### A target density of states near the Fermi level among crystals that contain tungsten

A density of states near the Fermi level of 0.841 states/eV per atom, within 0.020 states/eV per atom, is the target for a search among 12 crystals that contain tungsten. Each candidate is calculated in turn with PBE in VASP.

Each candidate is listed below with its known mean atomic mass.

\begin{tabular}{lrr}
\hline
candidate & structure & mean atomic mass (u) \\
\hline
RuWCN & Pmm2 & 77.7 \\
HfW3Si3Ge & Pm & 110.9 \\
Ti3WCN3 & P3m1 & 47.7 \\
Ti2WN3 & I4/mmm & 53.6 \\
Zr2PtWSi4 & Pm & 84.2 \\
Ni3W4 & Fmm2 & 130.2 \\
WSi2C3 & P3m1 & 46.0 \\
TiVWN3 & P3m1 & 54.1 \\
ZrHfNb2WN5 & Imm2 & 70.9 \\
WPb2 & P6\_422 & 199.4 \\
CrWB8 & C2/m & 32.2 \\
NbWC2 & R-3m & 75.2 \\
\hline
\end{tabular}

Earlier results for crystals that contain tungsten show that those with a higher mean atomic mass mostly have a higher density of states near the Fermi level. For crystals that contain tungsten, this is used to guide the choice.

The first candidate is TiVWN3, with a calculated density of states near the Fermi level of 0.511 states/eV per atom. A higher mean atomic mass is sought because the last value is too low. The candidate Ni3W4 (130.2 u) is taken and gives 0.838 states/eV per atom. The target of 0.841 states/eV per atom is met, so this is the crystal that was looked for.